The aim is to find the pressure that brings the density of AlB3AsN3 (P3m1) to 3.352 g/cm³, within a tolerance of 0.010 g/cm³. The calculations are carried out with r2SCAN+D3(BJ) in VASP. Only the settings 0, 1, 2 and 4 GPa were available for the calculations.

A first calculation was made at 0 GPa. It gave 3.325 g/cm³. The present result is too low, and because pressure raises the density, the appropriate side of the range is clear. The next run, at 1 GPa, returned 3.394 g/cm³. No available setting gives a result within the tolerance. The two settings on either side of the target of 3.352 g/cm³ are 0 GPa and 1 GPa, and the closer of them is 0 GPa, which gave 3.325 g/cm³. Linear interpolation between their results indicates a setting of about 0.4 GPa.